The aim here is to find the pressure at which SnC (P6_3mc) has a change in volume per atom of -9.955 %, to within 0.300 %. The runs were done with PET-OMat-S in UPET. Calculations are available only at the following settings: 4, 8, 12 and 16 GPa.

A first calculation at 8 GPa yields -5.561 %. That is too high, and one run alone does not show which way to move, so a second run was made at 4 GPa. It gives -3.012 %. A straight-line estimate through the last two runs lands at about 14.9 GPa. Since 16 GPa is the nearest available setting, that was run next, giving -9.755 %. That is close enough to the target of -9.955 %, and the search ends.

The runs described in this entry are summarised below, in the order in which they were run.

| pressure (GPa) | change in volume (%) |
|---|---|
| 8 | -5.561 |
| 4 | -3.012 |
| 16 | -9.755 |